The aim is to establish, by LDA calculations in GPAW, the thickness of a film with (010) faces at which the ionisation energy of GaAlAs2 (Cm) equals 5.584 eV to within 0.006 eV. Runs are limited to 4, 6, 7.9 and 9.9 Å, and no intermediate settings are available.

A first calculation at 4 Å yields 5.835 eV.
Because the first setting was at the edge of the range and its value was too high, the remaining settings all lie in one direction. 7.9 Å follows and returns 5.565 eV.
The results at 4 Å and 7.9 Å straddle the target. A run at 6 Å, in between, gives 5.581 eV.
This meets the target of 5.584 eV within tolerance. The search is complete after three runs.